# Finding the pressure that gives NbInS4 (Cmmm) a chosen lattice parameter a

What pressure brings the lattice parameter a of NbInS4 (Cmmm) to 8.334 Å? We accept anything within 0.010 Å and find it with PBE calculations in VASP. The list of possible settings is short: 0, 2, 4, 6 and 8 GPa. Nothing outside that list can be run.

At 6 GPa, our first calculation comes out at 8.270 Å. Here the physics tells us where to go: pressure usually shortens the lattice parameters. Our value is too low, so we step to 2 GPa and get 8.366 Å. Putting a straight line through the last two results puts the target at roughly 3.3 GPa. The closest setting is 4 GPa, and there we get 8.316 Å. So the search ends without a setting that works. The results for 2 GPa and 4 GPa sit on either side of 8.334 Å, and each is outside the tolerance. Of the two, 4 GPa comes closest, with 8.316 Å. Drawing a straight line between them, we would reach the target at roughly 3.3 GPa.